**Screening of crystals of two elements by minimum direct gap**

Which of 12 crystals of two elements has a minimum direct gap of 4.19 eV, within 0.20 eV? The minimum direct gap is calculated with r2SCANh in VASP, one candidate at a time. For all candidates, the mean atomic mass is known in advance:

| candidate | mean atomic mass (u) |
|---|---|
| InAs (zinc blende) | 94.9 |
| AlP (zinc blende) | 29.0 |
| BP (zinc blende) | 20.9 |
| SrO (CsCl type) | 51.8 |
| HgTe (zinc blende) | 164.1 |
| AlN (wurtzite) | 20.5 |
| ZnTe (P6_422) | 96.5 |
| GaAs (zinc blende) | 72.3 |
| La2O3 (P-3m1) | 65.2 |
| InP (zinc blende) | 72.9 |
| ZnS (P6_3mc) | 48.7 |
| BeTe (zinc blende) | 68.3 |

Among crystals of two elements, a higher mean atomic mass has mostly gone with a smaller minimum direct gap in earlier results, and the search uses this as a guide.

1. Starting with HgTe, the result is 0.20 eV.
2. Being below the target, this calls for a lower mean atomic mass. InP, at 72.9 u, gives 1.59 eV.
3. This is too low, so a crystal with a lower mean atomic mass is next: BP, with a mean atomic mass of 20.9 u. It gives 4.25 eV.

This crystal satisfies the tolerance and is the one looked for, and the search concludes after three runs.